This search identifies, among 9 films with (11-20) faces that contain nitrogen, a crystal whose minimum direct gap equals 3.17 eV within 0.10 eV, calculating one candidate at a time (PBEsol, VASP). From earlier calculations, the candidates have the following mean nearest-neighbour distances:

```
candidate           crystal structure                    film  mean nearest-neighbour distance (Å)
BN(11-20)                    wurtzite                   6.4 Å                                 1.49
Y2Al3Ga5N10(11-20)                  –   8 Å, Y at the surface                                 1.92
Al2B3SbN6(11-20)                    –  9 Å, Sb at the surface                                 1.61
ScGaIn2N4(11-20)                    –  7 Å, Ga at the surface                                 1.97
NaTaN2(11-20)                    R-3m                   4.7 Å                                 2.13
MgSiN2(11-20)                    P3m1                   4.6 Å                                 1.77
ScAlN2(11-20)                    R-3m                   6.1 Å                                 1.94
In2PN(11-20)                     P3m1                   5.7 Å                                 2.21
GaBSbN(11-20)                     R3m                   3.5 Å                                 1.73
```

The choice is guided by earlier results for films with (11-20) faces that contain nitrogen: those with a larger mean nearest-neighbour distance mostly have a smaller minimum direct gap.

The first candidate, ScGaIn2N4(11-20), gives 1.37 eV. Too low. A smaller mean nearest-neighbour distance is needed, so BN(11-20) (mean nearest-neighbour distance 1.49 Å) is calculated, giving 3.96 eV. Linear estimation suggests a mean nearest-neighbour distance of about 1.64 Å. Among those left, Al2B3SbN6(11-20) (1.61 Å) is closest, with a result of 3.20 eV. The search ends with Al2B3SbN6(11-20), whose value of 3.20 eV meets the target.